## Search for the thickness of a film with (110) faces that gives WMo (CsCl type) a target mean nearest-neighbour distance

At which thickness of a film with (110) faces does WMo (CsCl type) have a mean nearest-neighbour distance of 2.7227 Å? A deviation of up to 0.0020 Å is accepted. The search uses EAM calculations run in LAMMPS. The set of accessible settings is limited to 4.5, 9, 13.5 and 17.9 Å.

The search starts at 17.9 Å. The result is 2.7272 Å. The first run used a setting at one end of the range. Its result was too high. Only settings on one side now remain. The next run uses 9 Å. It gives 2.7113 Å. Between 9 Å and 17.9 Å the result crosses the target. The run at 13.5 Å falls in this interval. It yields 2.7217 Å. The tolerance is met. The search concludes with three runs in total.